**Finding the biaxial strain in the (11-20) plane that gives Zr2WMo3N6 (P3m1) a chosen volume per atom**

At which biaxial strain in the (11-20) plane does the volume per atom of Zr2WMo3N6 (P3m1) equal 11.01 Å³, within 0.03 Å³? Calculations with r2SCAN in VASP settle it. Settings are fixed in advance. They are -2, -1, 0, +1 and +2 %, and runs are possible at these only.

At 0 %, the first calculation gives 10.72 Å³. The value so far is too low. It is known that stretching a crystal usually gives it more volume. The next setting is therefore +1 %. It gives 10.85 Å³. The last two runs define a straight line. It meets the target near +2.2 %. The run is made at +2 %, the nearest setting, and gives 11.00 Å³. That is close enough to 11.01 Å³. No further runs are needed.